The volume per atom of W4SeS7 (Cm) as a function of biaxial strain in the (100) plane, and where it hits the target

At which biaxial strain in the (100) plane does the volume per atom of W4SeS7 (Cm) reach 16.688 Å³, within 0.050 Å³? We answer this with PBE+D3(BJ) calculations in GPAW. Only the settings -3.6, -2.4, -1.2 and 0 % are available, so the search is limited to these values.

Run one is at 0 %. It gives 17.703 Å³. The current value is too high. From physics, stretching a crystal usually gives it more volume. That points us to -2.4 %, and the run gives 17.006 Å³. From the last two runs, a linear estimate points to -3.5 %. Rounding to the nearest available setting, we run at -3.6 % and obtain 16.662 Å³. This is within the tolerance, so the search ends here.